## Finding the biaxial strain in the (001) plane that gives GaIn5Sb4P2 (Cm) the wanted mean nearest-neighbour distance

This entry tracks the search for the biaxial strain in the (001) plane that brings the mean nearest-neighbour distance of GaIn5Sb4P2 (Cm) to 2.622 Å, within 0.002 Å, using PET-MAD-S 1.6+D3(BJ) calculations in UPET. Keep in mind that results exist only at -2, -1, 0, +1 and +2 %.

Starting at -2 %, we get 2.591 Å. So far the result is too low. We know that stretching a crystal usually moves its atoms apart, so the search moves to -1 %. That run gives 2.603 Å. A straight line through the last two runs reaches the target at about +0.6 %. The nearest available setting is +1 %, which gives 2.623 Å. That is within the tolerance, so the search stops here.